For BaSrZr2O6 (Imm2), we seek the strain along [100] under uniaxial stress giving a transverse strain of 0.3 %, with a tolerance of 0.1 %, from rigid-ion Morse calculations carried out in LAMMPS 22 Jul 2025. Calculations are available only at -2, -1, +1 and +2 %.

Starting at +2 %, we obtain −0.5 %. It is known that a crystal that is stretched in one direction usually shrinks across it. As the result was too low, the search moved to +1 % and obtained −0.3 %. A straight line through the two most recent points meets the target near −2.0 %. The run at −2 %, the nearest possible setting, yields 0.6 %. The linear estimate from the last two runs places the target near −1.0 %. We run at −1 %, the closest available setting, and obtain 0.3 %. The result meets the target of 0.3 % within the tolerance, ending the search after four runs.